This section determines the biaxial strain in the (001) plane at which CoNi2PdSi8 (Cm) attains a mean nearest-neighbour distance of 2.330 Å, with a tolerance of 0.001 Å. All runs use MACE-MPA-0 in MACE. Runs are possible at -1.6, -0.8, 0, +0.8 and +1.6 % and at no other setting.

We begin at +1.6 %. The result is 2.348 Å. At this stage the value is too high. Because stretching a crystal usually moves its atoms apart, the search moves to 0 %. The result is 2.339 Å. A straight line through the last two runs reaches the target at about -1.60 %. The nearest available setting is -1.6 %, and it gives 2.330 Å. This meets the target of 2.330 Å within the tolerance. The search stops after three runs.

The table below lists all runs described above in the order in which they were made.

| strain (%) | mean nearest-neighbour distance (Å) |
|---|---|
| 1.6 | 2.348 |
| 0 | 2.339 |
| -1.6 | 2.330 |